## Finding the biaxial strain in the (0001) plane that gives GaInTeSe (R3m) a target minimum direct gap

Here I determine, with r2SCAN+rVV10 calculations in VASP, the biaxial strain in the (0001) plane at which GaInTeSe (R3m) has a minimum direct gap of 0.31 eV within 0.05 eV. The crystal structures had been relaxed with PBE+D3(BJ) before these calculations. The available settings are -2.4, -1.2, 0, +1.2 and +2.4 %, and I have no runs between them.

Starting at −2.4 %, I get 1.24 eV. At the extreme setting used first, the computed value is too high. The remaining settings lie on a single side, and 0 % is taken next. It gives 0.73 eV. From a straight line through the last two points, the target should lie at about +2.0 %. The closest setting I can use is +2.4 %, and it gives 0.30 eV. This falls within the tolerance, so I ended the search.